Out of 10 crystals that contain vanadium, which one has a density of 7.062 g/cm³ (within 0.200 g/cm³)? To find out, we calculated the density for the candidates one after the other, using PBE in CP2K.

To guide the search, the table shows the known mean atomic mass of each candidate.

| candidate | structure | mean atomic mass (u) |
|---|---|---|
| Zr3VCN3 | Amm2 | 47 |
| VIr3O8 | C2/m | 63 |
| ZrVMn | Imma | 66 |
| TaNbV2O10 | P4 | 38 |
| Nb3VO8 | C222 | 38 |
| VAl2 | I4/mmm | 35 |
| TiV2W | Heusler | 83 |
| VMo3Si4Ge4 | Imm2 | 62 |
| Nb2V3C5 | I4/mmm | 40 |
| TiVP2 | Imm2 | 40 |

Among crystals that contain vanadium, earlier results show that a higher density is mostly found where the mean atomic mass is higher. This guided our choice.

The first candidate is TiVP2, and its density comes out as 4.623 g/cm³. That falls short of the target. Moving to a higher mean atomic mass, we tried VMo3Si4Ge4 at 62 u, which gives 7.105 g/cm³. This matches 7.062 g/cm³ within the tolerance, so the search is over.